Matching a wanted ionisation energy within films that contain vanadium

Candidates come from a set of 13 films that contain vanadium, and PBE calculations in VASP 6.6.1 give the ionisation energy of each in turn until one reaches 7.21 eV, within 0.10 eV.

The table below collects the mean nearest-neighbour distance of the candidates from earlier calculations.

```
candidate       crystal structure    film  mean nearest-neighbour distance (Å)
VMnO4(001)                 P2_1/c   7.3 Å                               1.7994
NbVO5(010)                     Cm   3.7 Å                               1.7472
VAlC2(11-20)                 P3m1   6.8 Å                               1.8861
VAlO4(100)                  I-4m2   7.4 Å                               1.7551
TiVO4(010)                   Cmmm   6.6 Å                               1.8493
Na4VSbAs4(010)               I222  14.0 Å                               2.6431
HfVO4(010)                     Pc  14.8 Å                               1.8830
HfVSi4(010)                  Amm2   7.1 Å                               2.4805
GdVO4(110)               I4_1/amd  10.3 Å                               1.8228
LuYV2O8(100)                I-4m2   7.1 Å                               1.8010
VCoSi(110)           half-Heusler   9.6 Å                               2.2852
CaV2O6(010)                  C2/m   7.3 Å                               1.7643
BiVO4(110)               I4_1/amd   5.2 Å                               1.8119
```

The search draws on earlier results for films that contain vanadium, which show that a larger mean nearest-neighbour distance mostly comes with a lower ionisation energy.

For the first candidate, HfVO4(010), the calculation yields an ionisation energy of 4.75 eV. The result lies below the target. We move to a smaller mean nearest-neighbour distance and take VAlO4(100) (1.7551 Å), which yields 8.02 eV. The last two results suggest, by a linear estimate, a mean nearest-neighbour distance of about 1.7868 Å, so the next candidate is VMnO4(001) (1.7994 Å). Its result is 6.09 eV. To bring the result up toward the target, we choose a smaller mean nearest-neighbour distance: CaV2O6(010) with 1.7643 Å, giving 7.22 eV. With this result, the crystal matches the target, and the search finishes.